At what biaxial strain in the (001) plane does SrHfAl6O12 (C2) reach a band gap of 3.342 eV, to within 0.006 eV? To find out, we run PBE calculations in Quantum ESPRESSO at several settings. Calculations are possible at -1.5, -0.75, 0, +0.75 and +1.5 %, and at no other settings.

At 0 %, the first calculation comes out at 3.407 eV. That is too high, and one run does not tell us which way to go, so we try -1.5 % next. It gives 3.457 eV.

From the last two runs, a linear estimate lands at about +1.95 %. The closest setting we have is +1.5 %. There the value is 3.346 eV. That is close enough to 3.342 eV, and the search ends after three runs.